Among 12 crystals that contain mercury, a crystal with a volume per atom of 28.720 Å³ within 0.600 Å³ is sought. The volume per atom is calculated for one candidate at a time, with PET-MAD-S 1.6 in UPET. For every candidate, the mean atomic mass is available in advance, as listed here.

```
candidate    structure  mean atomic mass (u)
ZnHg2TeS2         Imm2                109.71
Hg2AsI             R3m                150.75
ZrHgS3            R-3c                 77.60
Zn3Hg3Te5Se       P3m1                126.24
CaHgAs           P-62m                105.20
Cu2HgSiSe4       I-42m                 83.96
HgSnN2             R3m                 86.83
ZnHg3Te4          Cmmm                147.19
Cu2HgGeTe4         I-4                113.84
HgTe         rock salt                164.09
Zn2CdHg2S5        Imm2                 80.47
HgSiN2            P3m1                 64.17
```

For crystals that contain mercury, earlier results indicate that the volume per atom is mostly larger where the mean atomic mass is higher. Candidates are chosen accordingly.

1. Calculation of the first candidate, ZrHgS3, yields 22.707 Å³.
2. With the result too low, ZnHg2TeS2 is calculated next, as its mean atomic mass of 109.71 u is higher. The value obtained is 26.630 Å³.
3. A linear estimate from the last two results places the target at a mean atomic mass near 126.82 u. The closest remaining candidate is Zn3Hg3Te5Se, at 126.24 u, which yields 30.959 Å³.
4. A straight line through the last two results puts the target at a mean atomic mass of about 117.69 u. Of the remaining candidates, Cu2HgGeTe4 comes nearest (113.84 u) and gives 28.848 Å³.

This result is close enough to 28.720 Å³, and the crystal is taken as the one sought. In total, four runs were made.